**The formation energy of crystals that contain hafnium and the search for a target value**

To find the crystal among 12 crystals that contain hafnium whose formation energy is −1.22 eV/atom, within 0.08 eV/atom, the candidates were calculated one by one with SIESTA 5.4.2 at the PBE level.

The volume per atom of each candidate is already known from earlier calculations and is listed in the table below.

| candidate | volume per atom (Å³) |
|---|---|
| Ba3HfTi2O9 (Pmm2) | 13.945 |
| HfWTe8 (P422) | 31.086 |
| HfTiTaNbN4 (P2/m) | 10.817 |
| Hf2RuWN4 (Pmmm) | 11.074 |
| HfTiC (R3m) | 14.846 |
| HfCd (P4/nmm) | 21.790 |
| ZrHfGe2O6 (P4/mmm) | 13.982 |
| Hf4SiC (Imma) | 19.231 |
| Hf3Si2 (P4/mbm) | 18.194 |
| Zr7HfC6N2 (C2/m) | 12.819 |
| Hf2Si2PCl (P4mm) | 17.201 |
| HfGe2N4 (Pm) | 14.384 |

For crystals that contain hafnium, earlier results indicate that a larger volume per atom usually goes together with a higher formation energy. This helped in deciding which candidate to try. Starting with HfWTe8, the formation energy comes out as −0.19 eV/atom. The result is too high, which points to a smaller volume per atom. The next candidate is therefore HfCd, with a volume per atom of 21.790 Å³, and it gives −0.09 eV/atom. Against the rule of thumb, HfCd moved the result further from the target, which shows that the volume per atom alone does not decide the outcome, and the search goes on. Since the result is too high, I chose a crystal with a smaller volume per atom next, namely HfTiC (14.846 Å³), and it gives −0.69 eV/atom. Since the result is too high, I chose a crystal with a smaller volume per atom next, namely HfTiTaNbN4 (10.817 Å³), and it gives −1.57 eV/atom. According to a straight line through the last two results, a volume per atom of about 12.419 Å³ should meet the target. The closest of the remaining crystals is Zr7HfC6N2, with 12.819 Å³, which gives −1.27 eV/atom. As this falls within the allowed deviation from −1.22 eV/atom, this crystal is the one that was sought, and the search stopped here.